### Young's modulus of CdSiAs2 (I-42d) as a function of share of As replaced by Sb, and where it meets the target

We want to know at which share of As replaced by Sb the Young's modulus of CdSiAs2 (I-42d) comes to 82 GPa, give or take 1 GPa. The calculations were done with HSE06 in VASP. I should say that runs are possible at 0, 25, 50, 75 and 100 % and at nothing in between.

I started at 25 %, which gave 84 GPa. That is too high, and from one run alone it isn't clear which way to go, so the second run was at 75 %. It gave 74 GPa.

The target is between what 25 % and 75 % gave, so I chose 50 % in between. That gave 78 GPa. The closest result comes from 25 %, at 84 GPa, and it still lies outside the tolerance. The target of 82 GPa sits between the results for 25 % and 50 %, two neighbouring settings, and a straight line between those results would reach it at about 33 %.